We ask at which thickness of a film with (010) faces the electron affinity of SrCl2 (Pnnm) reaches 2.53 eV, within 0.01 eV, and answer this with PBEsol calculations in VASP. Runs are available at 6.6, 10, 13.3 and 16.6 Å and at no other settings.

The first run, at 10 Å, gives 2.46 eV. This is too low. We needed a second point to see which direction helps and chose 16.6 Å, which gives 2.53 eV. That result lies within the tolerance, and no further runs were needed. The search took two runs in total.